The aim is to find, among 14 crystals that contain strontium, a crystal with a shear modulus of 12.8 GPa within 3.0 GPa. Candidates are calculated one after another with SevenNet-0 in SevenNet. Below, the formation energy of each candidate is given as found in earlier calculations.

| candidate | structure | formation energy (eV/atom) |
|---|---|---|
| SrHfO3 | cubic perovskite | -3.3993 |
| Sr2ZrTaO6 | P4/mmm | -3.0500 |
| Sr2I2O | Cmmm | -2.0755 |
| SrPbF4 | R-3m | -3.1460 |
| Sr2RuSnO6 | P4/mmm | -1.9810 |
| Sr2TiNbO6 | P4/mmm | -2.9867 |
| BaSrHfTiO6 | F-43m | -3.2750 |
| Ba2SrCaAg4Bi4 | C2/m | -0.6419 |
| SrTi2PbO6 | I4mm | -2.7636 |
| Sr3Hf2NbO9 | P-3m1 | -3.1638 |
| SrPb3O4 | Pm-3m | -1.4270 |
| Ba2SrHf3O9 | P4/mmm | -3.4146 |
| SrCaMg2O8 | P-1 | -1.7502 |
| SrCa6Si | P4/mmm | -0.0448 |

For crystals that contain strontium, earlier results suggest that the formation energy and the shear modulus tend to move in opposite directions. Candidates with a higher formation energy are therefore expected to have a lower shear modulus. Calculating SrCa6Si first gives a shear modulus of 6.7 GPa. To bring the value up, the search moves to a lower formation energy. With -0.6419 eV/atom, Ba2SrCaAg4Bi4 is chosen, and it gives 13.2 GPa. That matches the target of 12.8 GPa, so this is the crystal that was sought.